Sequential mBJ calculations in VASP 6.6.1 are used to identify, among 13 crystals of space group Cmcm, a crystal with a minimum direct gap of 7.7 eV within 0.2 eV. Structural relaxation was performed with PBEsol before the property calculations. Prior values of mean atomic mass for every candidate are given in the table below.

```
candidate  mean atomic mass (u)
KAgO2                        45
VBiSe4                       96
CuAgS                        68
Al2SiO5                      20
RbAuO2                       79
MgSeO4                       28
Sb3N5                        54
MgTeO4                       36
Ta3N5                        77
MgHf2O5                      58
BiPO4                        51
Ga2O3                        37
TaSbO5                       55
```

Earlier results for crystals of space group Cmcm show that a higher mean atomic mass mostly accompanies a smaller minimum direct gap. This trend guides the choice of candidates. Initial candidate: KAgO2, with 2.7 eV. The last value lies below the target. Moving to a lower mean atomic mass, Al2SiO5 (20 u) is calculated, and 7.6 eV is obtained. The crystal therefore matches the target of 7.7 eV within tolerance, after two runs.